# Finding the biaxial strain in the (001) plane that gives CaHBr (P4/nmm) the wanted minimum direct gap

We seek the biaxial strain in the (001) plane at which CaHBr (P4/nmm) attains a minimum direct gap of 5.989 eV to within 0.010 eV, determining it through G0W0@PBE calculations in ABINIT 10.8.3. All crystals were first relaxed at the PBE+D3(BJ) level, and these structures were then used throughout. It should be kept in mind that the available settings are limited to -1, 0, +1 and +2 %.

The first run, at 0 %, gives 6.190 eV. Being too high, the value calls for a second run to find the direction, and at +2 % this yields 5.994 eV. As this result falls within the tolerance around the target of 5.989 eV, the search stopped at this point.